Finding the biaxial strain in the (001) plane that sets the volume per atom of Cd4SeS3 (C2/m)

We look for the biaxial strain in the (001) plane that brings the volume per atom of Cd4SeS3 (C2/m) to 20.66 Å³. A deviation of 0.02 Å³ is allowed. The method is r2SCAN, in VASP 6.6.1. Runs are possible only at -1.5, -1, -0.5 and 0 %.

At 0 %, the first run gives 21.02 Å³. The value so far is too high. We know that stretching a crystal usually gives it more volume. So the next setting is -0.5 %. It gives 20.90 Å³. Draw a straight line through the last two results. It meets the target near -1.50 %. So the next run is at -1.5 %, which gives 20.66 Å³. That is close enough. The search took three runs.